The question is at which share of B replaced by Al the density of BP (zinc blende) comes to 2.3 g/cm³, within 0.1 g/cm³. It was answered by calculations with PBEsol using SIESTA 5.4.2. Calculations can be performed only at the following settings: 0, 33.3, 66.7 and 100 %.

Initially, a value of 2.7 g/cm³ was obtained at 33.3 %.

As the value was too high and the direction of change was not yet known, a second run was made at 100 %. It gave 2.3 g/cm³.

This lies within the tolerance, and the search was ended after two runs.